Target: a transverse strain of −0.14 % for RuO2 (rutile), within 0.03 %. Setting varied: strain along [001] under uniaxial stress. Method: GFN1-xTB in tblite. Values are available at -1, -0.5, +0.5 and +1 %. Other settings have no entries.

Run 1 is at −0.5 %. The result is 0.15 %.

The last value was too high. It is known that a crystal that is stretched in one direction usually shrinks across it. The next run therefore uses +0.5 %, and the result is −0.15 %.

The result is within the tolerance, so no further run is needed.